Among 12 crystals of space group Pmm2, we look for one whose density comes to 4.709 g/cm³, allowing 0.200 g/cm³. The density is obtained with r2SCAN in VASP, candidate by candidate. For every candidate the mean atomic mass is known in advance. The values are given below.

| candidate | mean atomic mass (u) |
|---|---|
| In4SbP2N | 82 |
| MgSnS2 | 52 |
| PbSnS2 | 98 |
| Ag12Sn3Sb | 111 |
| Sr2AlGaGe2 | 70 |
| Ti2CN | 30 |
| ScCuSO | 39 |
| InBSbP | 70 |
| GaIn3SbAs3 | 95 |
| Cd4Te3S | 108 |
| Ta2WMoP4 | 96 |
| Zr3TiSe8 | 79 |

For crystals of space group Pmm2, earlier results link a higher mean atomic mass to a higher density in most cases. The choice of the next candidate follows this rule.

A first calculation, for ScCuSO, yields a density of 4.394 g/cm³. Being too low, the value points to a higher mean atomic mass. Accordingly, MgSnS2 (52 u) is calculated next, giving 3.996 g/cm³. The result for MgSnS2 moved away from the target, against the rule of thumb, so the mean atomic mass is evidently not all that counts. The search therefore continues. Since the value falls short of the target, the search moves to Sr2AlGaGe2, whose mean atomic mass of 70 u is higher. Its result is 4.589 g/cm³. Here the target of 4.709 g/cm³ is met, and the crystal in question has been found after three runs.